To find a crystal with a band gap of 2.449 eV (within 0.100 eV) among 13 crystals that contain indium, I ran PBE calculations in CP2K, one candidate after another. The structures had already been relaxed with PBEsol before any of these calculations. The mean atomic mass of every candidate is already known and is listed below.

\begin{tabular}{lrr}
\hline
candidate & structure & mean atomic mass (u) \\
\hline
ScGaIn2N4 & R-3m & 50 \\
Ga2In4Sb5P & P3m1 & 103 \\
MgIn4CdO8 & F-43m & 52 \\
Al2In4As3N3 & Pmm2 & 65 \\
AlIn2SbN2 & Pm & 68 \\
CsInBrCl & P4mm & 91 \\
Al2GaIn3N6 & P3m1 & 46 \\
Na2ScInF6 & Fm-3m & 32 \\
In2NiAg & C2/m & 99 \\
In2W2BC & Amm2 & 103 \\
AlInBN3 & Cm & 32 \\
YInN2 & Cm & 58 \\
Sc2AlInN4 & P2/m & 36 \\
\hline
\end{tabular}

Earlier results for crystals that contain indium show that those with a higher mean atomic mass mostly have a smaller band gap, and I used that to guide the choice.

The first candidate was Sc2AlInN4, with a band gap of 1.421 eV. With the result too low, I turned to Na2ScInF6, which has a lower mean atomic mass (32 u), and obtained 2.406 eV. This crystal fits the target, so no further candidates needed checking.